## Finding the biaxial strain in the (001) plane that gives Ca2CoAg (P4/mmm) a target mean nearest-neighbour distance

The mean nearest-neighbour distance of Ca2CoAg (P4/mmm) depends on the biaxial strain in the (001) plane. Which biaxial strain in the (001) plane gives 2.991 Å, within 0.002 Å? PBEsol calculations in VASP are used to find out. Runs are available only at -2, -1, 0, +1 and +2 %.

First run: 0 %, giving 2.978 Å. The value is too low, and stretching a crystal usually moves its atoms apart. So +2 % comes next. It gives 2.998 Å. A straight line through the two latest runs meets the target at about +1.3 %. At +1 %, the nearest setting, the run gives 2.987 Å. Result: no setting found. The target, 2.991 Å, sits between the values for the neighbouring settings +1 % and +2 %. +1 % is nearest with 2.987 Å. A linear estimate places 2.991 Å at about +1.4 %.